This brief seeks the strain along [100] under uniaxial stress that brings the maximum zone-centre phonon frequency without LO shift of Si3Ge (P2/m) to 524.6 cm⁻¹ within 0.5 cm⁻¹, using Tersoff in LAMMPS 22 Jul 2025. The choice of setting is confined to -1, -0.5, 0, +0.5 and +1 %.

Starting at 0 % gives 528.6 cm⁻¹.

The value is too high. With only one run the direction is unknown, so a second run follows at -0.5 %, giving 531.5 cm⁻¹.

A linear estimate from the last two runs puts the target near +0.69 %. The closest setting available, +0.5 %, gives 526.0 cm⁻¹.

That moved towards the target but fell short. Going further, to +1 %, gives 523.6 cm⁻¹.

Neither +0.5 % nor +1 %, adjacent among the available settings, lands within the tolerance of the target value, though 524.6 cm⁻¹ lies between their results. Closest: +1 %, giving 523.6 cm⁻¹. Interpolating linearly gives roughly +0.79 %.

Each run mentioned above appears in the following table, earliest first.

```
strain (%)  max. phonon at Γ, no LO shift (cm⁻¹)
0                                          528.6
-0.5                                       531.5
0.5                                        526.0
1                                          523.6
```